Calculations with MACE-MPA-0 in MACE 0.3.16 are used to track down the biaxial strain in the (001) plane at which the density of GaInAsN (Pm) comes to 5.80 g/cm³, allowing a margin of 0.01 g/cm³. Runs are available at -0.5, 0, +0.5 and +1 % and at no other settings.

The first run, at 0 %, gives 5.83 g/cm³. It is known that stretching a crystal usually lowers its density. Since the value found so far is too high, the search shifts accordingly to +1 %, where the result is 5.76 g/cm³. Fitting a straight line to the last two points puts the target near +0.43 %. At +0.5 %, the nearest setting available, the result is 5.80 g/cm³. That falls inside the tolerance, which brings the search to a close.